### Finding the biaxial strain in the (010) plane that gives NbW2MoS8 (Pmm2) a set mean nearest-neighbour distance

The aim is to find the biaxial strain in the (010) plane that gives NbW2MoS8 (Pmm2) a mean nearest-neighbour distance of 2.416 Å, to within 0.001 Å. We run calculations with PBE+D3(BJ) in VASP 6.6.1 to find it. Only the following settings are possible for the runs: -1, 0, +1 and +2 %.

The first result, at −1 %, is 2.405 Å. The value so far is too low. We know that stretching a crystal usually moves its atoms apart. So the next run used 0 %. It gave 2.410 Å. The last two runs give a linear estimate of about +1.2 %. The nearest available setting is +1 %. It gives 2.416 Å. This is within the tolerance of the target, so the search ends.